Using PBEsol in VASP, the maximum gap near the Fermi level is calculated for candidates from 12 indium-doped crystals in turn until one lies within 0.070 eV of 2.507 eV.

The following values of the distance to the site's neighbours come from earlier calculations on the candidates.

| candidate | crystal structure | defect | mean distance to neighbours (Å) |
|---|---|---|---|
| MgCdTe2 | R3m | In-doped, −2% biaxial strain in the (0001) plane, cell of 28 atoms | 2.900 |
| GeSnS4 | I-4 | In-doped, cell of 30 atoms | 2.463 |
| YGa3N4 | P3m1 | In-doped, cell of 32 atoms | 2.146 |
| WSnO4 | P2_13 | In-doped, cell of 24 atoms | 2.224 |
| GaAl3N4 | P3m1 | In-doped, cell of 32 atoms | 2.084 |
| Sc2CdO4 | R3m | In-doped, cell of 28 atoms | 2.155 |
| MgGa2GeN4 | Pmm2 | In-doped, +2% biaxial strain in the (001) plane, cell of 32 atoms | 2.123 |
| MgZn2CdS4 | Amm2 | In-doped, cell of 32 atoms | 2.608 |
| Zn2GeSnO6 | R3 | In-doped, cell of 40 atoms | 2.082 |
| ScTaSi2O8 | I-4m2 | In-doped, cell of 36 atoms | 1.947 |
| Mg3ZnSe4 | Cmmm | In-doped, cell of 32 atoms | 2.763 |
| SiC | P6_3mc | In-doped, +1% biaxial strain in the (0001) plane, cell of 32 atoms | 2.120 |

The candidates are indium-doped crystals. For such indium-doped crystals, earlier results link a larger distance to the site's neighbours with a smaller maximum gap near the Fermi level in most cases. The choice relies on this link.

In-doped GaAl3N4 is calculated first and gives 2.754 eV.

The value exceeds the target, so the search moves to a larger distance to the site's neighbours. In-doped Sc2CdO4, at 2.155 Å, gives 2.540 eV.

The value falls inside the tolerance. This is the crystal the search was for.